Candidates are calculated one after another until one has a density of 16.18 g/cm³, within 0.50 g/cm³. The pool holds 13 crystals of space group P-3m1. The method is PBE in VASP.

The candidates and their known mean atomic masses are listed below.

| candidate | mean atomic mass (u) |
|---|---|
| Cs2Zr2Ru | 109.87 |
| Mg2MoH | 36.39 |
| Sb3Se2 | 104.64 |
| Hf2B5 | 58.72 |
| Pt3Ir4 | 193.45 |
| TiAl3Ni2 | 41.03 |
| Hf4C | 145.19 |
| Ta | 180.95 |
| PdGe4 | 79.39 |
| Sn2S3 | 66.72 |
| Zn2Sn5N | 92.29 |
| Ti2Se3 | 66.53 |
| CaAl2Sb2 | 67.51 |

The choice of candidate follows a rule for crystals of space group P-3m1. In earlier results, a higher mean atomic mass mostly came with a higher density.

The search starts with Hf4C. The result is 12.74 g/cm³. The target is higher. Hence Ta is tried, whose mean atomic mass is higher at 180.95 u. Its value is 16.35 g/cm³. This result meets the target of 16.18 g/cm³. The search ends with this crystal.